Screening crystals of space group I4/mmm by formation energy

Among 13 crystals of space group I4/mmm, we look for a formation energy of -1.11 eV/atom within 0.10 eV/atom, running MACE-MPA-0 calculations in MACE for one candidate at a time. The table shows the mean nearest-neighbour distance of every candidate, taken from earlier calculations.

```
candidate      mean nearest-neighbour distance (Å)
Co3Ni2Si10                                  2.3219
Bi2TeO2                                     2.5755
Ba4TiNbSn2O12                               2.2188
FeNi4Pt3                                    2.6250
CaPd2Si2                                    2.5800
Mn5Fe3                                      2.4641
Sr2AlO4                                     2.1213
Y2SeO2                                      2.4483
CeCu2Ge2                                    2.6013
Hf2Zn                                       2.9104
Mn5Co3                                      2.4812
ZnIn2O4                                     1.9882
SrLi2Ta2Te7                                 2.8392
```

The choice follows a trend from earlier results for crystals of space group I4/mmm: where the mean nearest-neighbour distance is larger, the formation energy is mostly higher.

1. For Hf2Zn, the first candidate, we get -0.18 eV/atom.
2. The last value lies above the target, so the next candidate needs a smaller mean nearest-neighbour distance. We choose FeNi4Pt3 (2.6250 Å), which gives -0.11 eV/atom.
3. The result for FeNi4Pt3 moves away from the target, against the rule of thumb, so mean nearest-neighbour distance does not decide everything. We continue the search. We are above the target and move to a smaller mean nearest-neighbour distance: Y2SeO2, at 2.4483 Å, yields -3.14 eV/atom.
4. A linear estimate from the last two results suggests a mean nearest-neighbour distance of roughly 2.5667 Å. The closest remaining candidate is Bi2TeO2, with 2.5755 Å, whose calculation yielded -1.04 eV/atom.

The result identifies this crystal as the one sought, which completes the search.